### Finding the strain along [110] under uniaxial stress at which BaO2 (I4/mmm) reaches a target minimum direct gap

The aim here is to find the strain along [110] under uniaxial stress at which the minimum direct gap of BaO2 (I4/mmm) equals 3.83 eV to within 0.01 eV. The calculations use HSE06@PBE as implemented in GPAW 26.7.0. The geometries had been optimized with PBEsol prior to the calculations reported here. Calculations are available only at -1.5, 0, +1.5 and +3 %.

The search starts at 0 %, where the result is 3.90 eV. The value exceeds the target, but one run alone does not reveal the direction to go. A second run at +1.5 % gives 3.86 eV. A straight line through the previous two results crosses the target at about +2.6 %. Taking the nearest available setting, +3 %, yields 3.83 eV. The result is close enough to 3.83 eV to lie within the tolerance, so the search stops here.